We search for the pressure at which the elastic constant C11 of NbAs (I4_1md) equals 302.6 GPa within 3.0 GPa, using PET-OMAD-S in UPET 0.3.1. Runs can only be done at 0, 2.5, 5 and 10 GPa. Nothing in between is available.

The first run, at 0 GPa, gives 242.3 GPa.

Run 1 was at an end of the available range. The value was too low. The search continues on the one remaining side. Setting 2.5 GPa gives 256.3 GPa.

A straight line through the two latest runs crosses the target at about 10.8 GPa. The run at 10 GPa, nearest to this, gives 301.7 GPa.

That is close enough to the target of 302.6 GPa, so the search stops here after three runs.